The question is which of 12 crystals that contain niobium reaches a density of 5.531 g/cm³, with a tolerance of 0.200 g/cm³. Candidates are calculated individually with PBEsol in VASP.

For each candidate, the mean atomic mass is available in advance:

```
candidate     structure  mean atomic mass (u)
Nb3CN               R3m                 60.95
TiNbCoRu           Imma                 75.19
NbSi5Ge3C3         P3m1                 40.60
Nb2W2As3P5           Cm                 77.76
YNbCu2Si4          P4mm                 52.66
HfTi2NbSi4         Pmmm                 59.93
NbFe2       cubic Laves                 68.20
SrCaNb2O6        P4/mmm                 40.95
NbAl           I4_1/amd                 59.94
NbAlNi2         Heusler                 59.32
LiNbO3             Pnma                 29.57
Na3TaNb2O9         Amm2                 38.65
```

Among crystals that contain niobium, a higher mean atomic mass has mostly gone with a higher density in earlier results. The choice of candidates follows this trend.

The first calculation, for LiNbO3, yields a density of 4.693 g/cm³. Below target. Next is NbSi5Ge3C3, chosen for its higher mean atomic mass (40.60 u), with the result 4.677 g/cm³. Contrary to the expected trend, NbSi5Ge3C3 moved the value away from the target. The mean atomic mass is therefore not the only factor, and the search goes on. Since the value is below the target, a crystal with a higher mean atomic mass is chosen next. This is YNbCu2Si4 (52.66 u), which gives 5.650 g/cm³. With this result the target of 5.531 g/cm³ is met, and the search stops after three runs.